Which strain along [001] under uniaxial stress gives BN (zinc blende) a density of 3.424 g/cm³ within 0.006 g/cm³? Runs with PBE in VASP 6.6.1 answer this. Calculations can be run at 0, +1.2, +2.4 and +3.6 % and at no other settings.

Run 1 at 0 %: 3.461 g/cm³. +2.4 % comes next, because the value is too high and stretching a crystal usually lowers its density. It yields 3.406 g/cm³.

A straight line through the last two runs reaches the target at about +1.6 %. The nearest available setting, +1.2 %, gives 3.434 g/cm³. No setting meets the target of 3.424 g/cm³. The neighbouring settings +1.2 % and +2.4 % bracket it, but neither is within tolerance. Closest is +1.2 % with 3.434 g/cm³. A linear interpolation reaches the target at about +1.6 %.